CdZnS2 (P-4m2): solving for the biaxial strain in the (001) plane that yields a given in-plane stress

Goal of this workflow: an in-plane stress of -1.673 GPa (within 0.200 GPa) for CdZnS2 (P-4m2), reached by adjusting the biaxial strain in the (001) plane. Each run is a PBEsol calculation in ABINIT 10.8.3. Calculations are possible at -2.4, -1.2, +1.2 and +2.4 %, and at no other settings.

Our first setting is +2.4 %, which gives 1.504 GPa. We know that more stretching needs more tensile stress. With the current value too high, the workflow steps to +1.2 % and obtains 0.763 GPa. A straight line through the last two runs reaches the target at about -2.7 %. The nearest available setting is -2.4 %, which gives -1.737 GPa. This meets the target within the tolerance. The search took three runs in total.